Finding the pressure that gives Sb2Te2S (Cm) a target band gap

We look for the pressure at which Sb2Te2S (Cm) has a band gap of 0.311 eV, within 0.020 eV, using r2SCAN+D3(BJ) calculations in VASP. Calculations are available only at the following settings: 0, 1.5, 3 and 4.5 GPa.

The first run, at 0 GPa, gives 0.591 eV. Starting at an extreme setting gave a value above the target. The remaining candidates therefore all lie on one side, and 1.5 GPa is tried next. The result is 0.458 eV.

From the last two runs, a linear estimate gives about 3.2 GPa. The closest available setting, 3 GPa, yields 0.361 eV. The direction was right, the step too small. A run at 4.5 GPa, further on, gives 0.238 eV. Between the neighbouring settings 3 GPa and 4.5 GPa the result passes the target value of 0.311 eV, but neither lies within the tolerance. The best available setting is 3 GPa, which gives 0.361 eV. Interpolating linearly puts the target at about 3.6 GPa.

The table below lists every run described above, in the order in which it was made.

```
pressure (GPa)  band gap (eV)
0                       0.591
1.5                     0.458
3                       0.361
4.5                     0.238
```